## Locating the pressure at which Rb2O (antifluorite) attains a given mean nearest-neighbour distance

We sought the pressure at which the mean nearest-neighbour distance of Rb2O (antifluorite) reaches 2.8779 Å to within 0.0030 Å, using optB88-vdW calculations in CP2K. Runs are available at 0, 0.5, 1, 1.5 and 2 GPa and at no other settings.

The first calculation, at 0.5 GPa, gave 2.9195 Å. It is known that pressure usually brings the atoms closer together. With the current value too high, the search moved to 1 GPa, where the result was 2.9040 Å. A straight line through the last two points reaches the target at about 1.84 GPa. The nearest available setting is 2 GPa, which gave 2.8764 Å. The result is within the tolerance, and no further runs were needed. In total the search took three runs.